To find which of 10 films that contain sulfur reaches a surface energy of 1.190 J/m², to within 0.010 J/m², the candidates go through Stillinger-Weber calculations in LAMMPS one at a time.

Each candidate's mean nearest-neighbour distance has been calculated before. The values are as follows.

| candidate | crystal structure | film | mean nearest-neighbour distance (Å) |
|---|---|---|---|
| Zn2Cd3Te3S2(11-20) | R3m | 8.5 Å | 2.56 |
| Cd3Se2S(010) | Imm2 | 6.4 Å | 2.56 |
| CdZnS2(11-20) | P3m1 | 9.8 Å | 2.40 |
| Cd2HgSe2S(100) | Imm2 | 8.5 Å | 2.58 |
| Zn3CdSe2S2(11-20) | P3m1 | 10.0 Å | 2.41 |
| ZnCdSeS(010) | Pmc2_1 | 21.1 Å | 2.44 |
| Zn4CdSe4S(100) | Imm2 | 8.2 Å | 2.43 |
| Zn2Cd3Se3S2(010) | Cm | 8.3 Å | 2.45 |
| ZnCd4Se2S3(100) | Imm2 | 8.2 Å | 2.48 |
| ZnS(110) | zinc blende | 9.5 Å | 2.34 |

Within films that contain sulfur, earlier results link a larger mean nearest-neighbour distance to a lower surface energy in most cases. That link steers the choice.

We begin with Cd3Se2S(010). Its surface energy comes out as 0.799 J/m².

The value falls short, which calls for a smaller mean nearest-neighbour distance. Next comes ZnS(110), with 2.34 Å, and it yields 1.192 J/m².

The value lies within the tolerance, which makes this crystal the answer to the search.